# Selection among crystals of three elements of a crystal with a prescribed longitudinal speed of sound

It is asked which of 14 crystals of three elements has a longitudinal speed of sound of 3.305 km/s, within 0.200 km/s. The longitudinal speed of sound is calculated with LDA in CP2K 2026.2 for one candidate at a time. The mean nearest-neighbour distance of each candidate is known from earlier calculations and is listed in the table below.

| candidate | structure | mean nearest-neighbour distance (Å) |
|---|---|---|
| SiGe4Sn3 | P-43m | 2.4860 |
| LaSn2Pb | P4/mmm | 3.3594 |
| In3SbAs2 | I-4m2 | 2.6599 |
| LaAlGa | P-6m2 | 2.7532 |
| GaIn2Sb3 | P3m1 | 2.7109 |
| Cd2AsP3 | C2 | 2.3383 |
| KScTe2 | R-3m | 3.0219 |
| Ti4CN3 | Pm-3m | 2.0955 |
| Si6SnC | R3m | 2.1415 |
| YAlO3 | cubic perovskite | 1.9668 |
| ZrTiAl6 | P4/nmm | 2.7381 |
| Pb2TeS | R-3m | 2.9900 |
| Ca3SbCl3 | Pm-3m | 2.9055 |
| Ga7AsP6 | R3m | 2.3437 |

The choice is guided by a trend seen in earlier results for crystals of three elements: among them, a larger mean nearest-neighbour distance mostly goes with a lower longitudinal speed of sound. As the first candidate, Cd2AsP3 is taken. Its longitudinal speed of sound comes out as 4.314 km/s. The value is too high. The next candidate is therefore SiGe4Sn3, whose mean nearest-neighbour distance is larger, at 2.4860 Å, and for which 4.599 km/s is obtained. Against the expectation from the rule of thumb, the value for SiGe4Sn3 lies further from the target. It follows that the mean nearest-neighbour distance is not all that matters, and further candidates are examined. A crystal with a larger mean nearest-neighbour distance is needed because the last value is too high. The choice falls on GaIn2Sb3 (mean nearest-neighbour distance 2.7109 Å), which gives 3.764 km/s. A straight line through the last two results places the target at a mean nearest-neighbour distance of about 2.8345 Å. Of the candidates left, Ca3SbCl3 comes nearest, with 2.9055 Å, and it gives 4.966 km/s. For Ca3SbCl3, the result departs from the target instead of approaching it. The mean nearest-neighbour distance therefore cannot be the sole guide, and the search goes on. To lower the result, a crystal with a larger mean nearest-neighbour distance is required, and LaSn2Pb, with 3.3594 Å, is selected. It gives 3.356 km/s. This crystal meets the target of 3.305 km/s within the tolerance and is thus the one that was sought. The search required five runs.